The aim is to find the strain along [111] under uniaxial stress at which Li3Sb (Fm-3m) has a band gap of 1.054 eV, to within 0.004 eV. The runs use r2SCAN in GPAW. Only the settings -2.25, -1.5, -0.75 and 0 % are available, so the search is limited to these values.

The first run, at 0 %, gives 1.102 eV.

The value from the first run, made at the extreme setting, is too high. With only one direction left, we take -0.75 % next. The result is 1.081 eV.

The linear estimate from the last two runs puts the target near -1.71 %. We run at -1.5 %, the closest setting available, and get 1.053 eV.

That is within the tolerance, and the search ends after three runs.